Objective: a Debye temperature of 306.25 K ± 7.00 K among 9 crystals that contain germanium. Method: SevenNet-0 in SevenNet, one candidate per run. The candidates and their mean nearest-neighbour distances, as obtained in earlier calculations, are listed here.

| candidate | structure | mean nearest-neighbour distance (Å) |
|---|---|---|
| Na2ZnGeO4 | C222_1 | 1.93 |
| MgZnGe2O6 | Cm | 1.82 |
| GeO2 | C2/m | 1.91 |
| Co3IrSi3Ge | Pm | 2.33 |
| Ca3GeAs | Pm-3m | 2.99 |
| Si5GeSn2 | Cmm2 | 2.44 |
| Sr5CaGeSnO2 | Amm2 | 2.69 |
| Ge2Se3S | C2 | 2.33 |
| HfCo2Si4Ge | Pm | 2.34 |

Guiding rule, from earlier results for crystals that contain germanium: the mean nearest-neighbour distance and the Debye temperature mostly move in opposite directions, so a larger mean nearest-neighbour distance points to a lower Debye temperature.

The first candidate is Sr5CaGeSnO2. Its Debye temperature comes out as 251.31 K.

Since the result is below target, Si5GeSn2 is chosen for its smaller mean nearest-neighbour distance of 2.44 Å. It gives 301.63 K.

The search ends with Si5GeSn2, which gives 301.63 K. Two runs were needed.